## MnGa4 (Im-3m): finding the biaxial strain in the (110) plane that gives the wanted volume per atom

At what biaxial strain in the (110) plane does MnGa4 (Im-3m) get a volume per atom of 16.769 Å³, within 0.030 Å³? Calculations with LDA in GPAW answer that. Keep in mind that calculations could only be done for -1, 0, +1 and +2 %.

A first run at +1 % yields 16.520 Å³. The value so far is too low. Since stretching a crystal usually gives it more volume, the next setting to try is +2 %, which gave 16.749 Å³. With that, the target is met within tolerance and no further runs are needed.